Identification of a crystal with a prescribed minimum direct gap among crystals of space group C2

Calculations with LDA in CP2K are performed on one candidate at a time to find which of 9 crystals of space group C2 has a minimum direct gap of 1.35 eV, within 0.10 eV. Earlier calculations provide the mean nearest-neighbour distance for each candidate, as summarized below.

| candidate | mean nearest-neighbour distance (Å) |
|---|---|
| Si2CO6 | 1.478 |
| Ge2CO6 | 1.530 |
| Al3Ga2As5 | 2.436 |
| Ga4N3F3 | 1.940 |
| B3AsO6 | 1.408 |
| Cd2Sn2AsP3 | 2.514 |
| SnC3O8 | 1.416 |
| Sn2CO6 | 1.620 |
| Al3Ga2P5 | 2.346 |

Among crystals of space group C2, a larger mean nearest-neighbour distance has been found in earlier results to go mostly with a smaller minimum direct gap, and the selection was guided accordingly.

The first crystal examined is B3AsO6, and its minimum direct gap is 4.95 eV. This result is too high, so a crystal with a larger mean nearest-neighbour distance is taken next: Ga4N3F3, with a mean nearest-neighbour distance of 1.940 Å. It gives 1.44 eV. This crystal is therefore the one that was sought, and the search was concluded after two runs.